**Finding the pressure at which VMo3S8 (P-6m2) attains a chosen lattice parameter a**

This section concerns the pressure needed for the lattice parameter a of VMo3S8 (P-6m2) to reach 3.1405 Å, within a tolerance of 0.0020 Å. I ran rev-vdW-DF2 calculations in VASP 6.6.1 at successive settings. Calculations can be carried out only at the following settings: 0, 1.5, 3 and 4.5 GPa.

My first run used 0 GPa and gave a value of 3.1661 Å. The value obtained so far was too high. Since pressure usually shortens the lattice parameters, I chose 1.5 GPa as the next setting, which gave 3.1524 Å. The last two runs, joined by a straight line, point to about 2.8 GPa. At 3 GPa, the closest available setting, I obtained 3.1394 Å. The result agrees with the target within the tolerance, and the search was complete after three runs.